The question is at which biaxial strain in its plane the film height of ZrHf4Se10 (single layer) reaches 3.074 Å, within 0.008 Å. Calculations with PBEsol in GPAW answer it. Only the settings 0, +1.2, +2.4 and +4.8 % are available for runs.

A first run at 0 % gives 3.155 Å. Step one took the extreme setting. The value came out too high. This leaves settings on a single side. +2.4 % is chosen next. The result is 3.074 Å. The condition is fulfilled. No further runs are needed.